# Which of the films that contain phosphorus has the wanted ionisation energy

We look for an ionisation energy of 5.508 eV, within 0.030 eV, among 9 films that contain phosphorus. Each candidate gets its own PBE calculation in GPAW. Structure relaxation was done separately, with PBEsol.

The table lists the band gap of each candidate from earlier calculations.

| candidate | crystal structure | film | band gap (eV) |
|---|---|---|---|
| Ga5As3P2(100) | Imm2 | 5.9 Å | 0.29 |
| Ga2InP3(100) | Imm2 | 7.9 Å | 1.29 |
| ZnSnP2(110) | I-42d | 6.0 Å | 0.15 |
| GaP(110) | zinc blende | 3.8 Å | 1.91 |
| Mg3P2(11-20) | P-3m1 | 6.2 Å | 0.71 |
| Si15P2N18(0001) | – | 7 Å, P at the surface | 1.37 |
| Al5As4P(100) | I-4 | 17.8 Å | 0.42 |
| Al2PN(11-20) | R3m | 5.2 Å | 0.83 |
| AlB3As2P2(010) | Cm | 8.5 Å | 0.40 |

Earlier results for films that contain phosphorus show that a larger band gap mostly goes with a higher ionisation energy. This guides the choice among these candidates.

1. The search begins with Al5As4P(100). The result is 4.797 eV.
2. Too low. Next comes GaP(110), whose band gap is larger at 1.91 eV. Its result is 5.490 eV.

This crystal is the one we were looking for. The search ends after two runs.